Calculations with PBEsol, performed with VASP, are used to establish at which biaxial strain in the (001) plane the volume per atom of B2SbAs (P-4m2) comes to 15.290 Å³ within 0.030 Å³. The settings open to calculation are restricted to -2.25, -1.5, -0.75 and 0 %.

A value of 15.386 Å³ results from the first run, at -1.5 %. The value obtained so far is too high. Since stretching a crystal usually gives it more volume, the next run is made at -2.25 %, which gives 15.217 Å³. The search ends without a setting that satisfies the tolerance. The target of 15.290 Å³ is enclosed by the results for -2.25 % and -1.5 %, two neighbouring settings, and the smaller deviation is found at -2.25 %, where the value is 15.217 Å³. Linear interpolation places the target at about -1.93 %.